The aim is to find the biaxial strain in the (0001) plane at which CuAu2Ge3 (P-3m1) has a mean nearest-neighbour distance of 2.6288 Å, within 0.0006 Å. The runs were made with MACE-MPA-0 in MACE. The choice is limited to -0.75, 0, +0.75 and +1.5 %, since these are the only settings at which runs can be made.

A first run is made at -0.75 %. It gives 2.6188 Å. It is known that stretching a crystal usually moves its atoms apart. As the value obtained so far is too low, the search moves to 0 %, and the result there is 2.6235 Å. The last two results, joined by a straight line, reach the target at about +0.85 %. A run at +0.75 %, the nearest setting, gives 2.6288 Å. Since this falls within the tolerance, the search is complete after three runs.